### Searching among films that contain arsenic for a target ionisation energy

The aim is to find which of 10 films that contain arsenic has an ionisation energy of 5.39 eV, within 0.03 eV. The ionisation energy is calculated for one candidate at a time with r2SCAN+D3(BJ) in the unnamed plane-wave code. The band gap of each candidate is known from earlier calculations and is listed in the table below.

```
candidate          crystal structure                    film  band gap (eV)
GaInAsP(11-20)                   R3m                   8.3 Å          1.482
Al2InAsN2(11-20)                P3m1                   7.0 Å          0.372
Al2GaAsP2(010)                  Imm2                   3.9 Å          2.324
GaIn2AsP2(010)                    Cc                   6.2 Å          0.758
In6SbAs2P3(10-10)               P31m                   6.5 Å          1.182
AlGaInAs3(010)                  Imm2                   4.2 Å          1.711
AlInBiAs(11-20)                  R3m                  20.1 Å          0.453
In5AsP3N(010)                   Imm2                   6.1 Å          0.273
Si6As2N4O3(010)                    –  8 Å, As at the surface          1.308
Zn2GeSnAs4(100)                  I-4                  11.5 Å          0.595
```

The choice was guided by earlier results for films that contain arsenic, among which those with a larger band gap mostly also have a higher ionisation energy. For the first candidate, Al2GaAsP2(010), the result is 5.85 eV. Because this is too high, we move to a smaller band gap and calculate Si6As2N4O3(010), whose band gap is 1.308 eV. This gives 5.20 eV. The last two results give a linear estimate of about 1.605 eV for the band gap. Among the candidates left, AlGaInAs3(010) is closest with 1.711 eV, and its result is 5.42 eV. This crystal meets the target within the tolerance, which ended the search after three runs.